We search 9 crystals of space group P2 that contain oxygen for one whose density equals 4.5 g/cm³ within 0.2 g/cm³. Each candidate in turn gets a calculation with PBEsol in the unnamed code.

We start from the mean atomic mass of each candidate, which the table gives:

| candidate | mean atomic mass (u) |
|---|---|
| MgTiTa2O8 | 46.8 |
| LuTa2InO8 | 65.0 |
| MgTa2SiO8 | 45.2 |
| MgZrTa2O8 | 50.5 |
| SiCO4 | 17.3 |
| MgHfTa2O8 | 57.7 |
| Na6VWO8 | 31.3 |
| GaCuW2O8 | 52.4 |
| Na6WSnO8 | 35.5 |

Earlier results for crystals of space group P2 that contain oxygen guide the search. In these crystals, the density is mostly higher when the mean atomic mass is higher.

We begin with MgHfTa2O8 and obtain 8.3 g/cm³.

This is too high, so the next candidate has a lower mean atomic mass: Na6VWO8, with 31.3 u. It gives 4.5 g/cm³.

The crystal thus fulfils the condition, and the search ends after two runs.